Identifying a crystal with the target formation energy among crystals of space group Cmcm

We search 14 crystals of space group Cmcm for a formation energy of -1.445 eV/atom, within 0.070 eV/atom, with one PBEsol calculation in VASP per candidate.

Previously calculated mean nearest-neighbour distances of the candidates are given in the table below.

| candidate | mean nearest-neighbour distance (Å) |
|---|---|
| SrCuBiS3 | 2.532 |
| Sn3Se2S | 2.901 |
| AlAs | 2.618 |
| Sn2Pb3O7 | 2.170 |
| NaSbO3 | 2.065 |
| BiPO4 | 1.690 |
| ZrGe | 2.756 |
| MgHfH3 | 1.955 |
| LiH2ClO | 1.421 |
| Hf2ZnO5 | 2.003 |
| Li2SO4 | 1.632 |
| GaIn2N3 | 2.039 |
| LaSn4 | 3.150 |
| Li4PbO4 | 1.960 |

For crystals of space group Cmcm, earlier results indicate that the formation energy is mostly higher where the mean nearest-neighbour distance is larger. This guides the choice. The first candidate, GaIn2N3, gives -0.036 eV/atom. This is too high, so a crystal with a smaller mean nearest-neighbour distance follows: LiH2ClO (1.421 Å), which gives -1.436 eV/atom. The search therefore ends here, with this crystal as the one sought.